The question addressed here is at which share of In replaced by Ga the lattice parameter a of InP (rock salt) equals 5.13 Å to within 0.02 Å. Calculations with HSE06 in the unnamed plane-wave code are used to answer it. The available runs are restricted to the settings 0, 25, 50, 75 and 100 %.

Starting at 25 %, the calculation returns 5.41 Å. The value is too high, but one run alone does not indicate the direction of change, so a second run follows at 0 %, giving 5.48 Å. The direction of the last step was wrong. A run at 50 %, on the other side, gives 5.32 Å. The last change went the right way but fell short, so the next run is made further on, at 75 %. It gives 5.23 Å. Since the last step did not go far enough, the setting is advanced to 100 %, which yields 5.12 Å. The value is within the tolerance of the target, so the search stops here, after five runs in total. Interpolation between the runs places exactly 5.13 Å at about 97.7 %.